Target: a mean nearest-neighbour distance of 3.08 Å, within 0.04 Å. Candidates: 11 crystals that contain potassium. Method: SevenNet-l3i5 in SevenNet, one candidate per run. The mean atomic mass of each candidate is already known and is listed below.

| candidate | mean atomic mass (u) |
|---|---|
| KCaCO3F (P-6m2) | 22.60 |
| KTiS2 (R-3m) | 37.77 |
| Rb2KCrF6 (Fm-3m) | 37.60 |
| KSrZrNbO6 (F-43m) | 40.68 |
| KCaZrTaO6 (F-43m) | 44.73 |
| KPbCl3 (cubic perovskite) | 70.53 |
| K4HgP2 (R-3m) | 59.85 |
| KNa2Se3 (Amm2) | 53.67 |
| K2TaNbO6 (R3m) | 44.80 |
| K2TaBiO6 (Fm-3m) | 56.41 |
| KTlCl2 (P4/mmm) | 78.59 |

Among crystals that contain potassium, a higher mean atomic mass has mostly been found together with a larger mean nearest-neighbour distance in earlier results. This trend is used to select candidates. The search starts with K4HgP2, which gives 2.94 Å. Too low. Moving to a higher mean atomic mass, the next run is KPbCl3 (mean atomic mass 70.53 u), with a result of 3.08 Å. The crystal therefore matches the target, and no further candidates are needed.